This section looks for the pressure that gives SrAg2Si2 (I4/mmm) a lattice parameter a of 4.397 Å, within 0.004 Å. All runs use PBE in VASP. Calculations are available only at 0, 1, 2, 3 and 4 GPa.

A first calculation at 2 GPa yields 4.374 Å. A result that is too low calls for a change of setting. The change is chosen because pressure usually shortens the lattice parameters. 1 GPa is taken next. It yields 4.395 Å. The result matches the target of 4.397 Å within the tolerance. No further run is needed.